A target maximum gap near the Fermi level among point defects in crystals that contain aluminium

The aim is a maximum gap near the Fermi level of 1.104 eV (within 0.080 eV) among 8 point defects in crystals that contain aluminium. PBE calculations in VASP treat one candidate at a time.

Previously calculated values of the distance to the site's neighbours for all candidates are collected in the table that follows.

| candidate | crystal structure | defect | mean distance to neighbours (Å) |
|---|---|---|---|
| AlInO3 | R32 | 16.7% N | 2.085 |
| AlN | rock salt | Ga-doped, cell of 54 atoms | 2.077 |
| InAlN2 | R-3m | O-doped, cell of 28 atoms | 2.276 |
| Al2Ga3As5 | Imm2 | Hg-doped, cell of 30 atoms | 2.634 |
| AlGaCu2S4 | I-4 | Cd-doped, cell of 32 atoms | 2.507 |
| Al3GaB2P6 | Cm | Ge-doped, cell of 36 atoms | 2.338 |
| ScAl3N4 | Cm | Ca-doped, cell of 32 atoms | 2.215 |
| Sc3AlN4 | R-3m | 16.7% Cd | 2.419 |

Among point defects in crystals that contain aluminium, a larger distance to the site's neighbours has mostly gone with a smaller maximum gap near the Fermi level in earlier results. The choice of candidates follows this trend.

Starting with Sc3AlN4 with 16.7% Cd yields 0.545 eV.

Since the value is too low, Ge-doped Al3GaB2P6 is tried next, having a smaller distance to the site's neighbours of 2.338 Å. It yields 0.707 eV.

A straight line through the last two results puts the target at a distance to the site's neighbours of about 2.139 Å. Closest among those left is AlInO3 with 16.7% N (2.085 Å), which gives 1.156 eV.

Since this agrees with the target of 1.104 eV, the search ends with this crystal.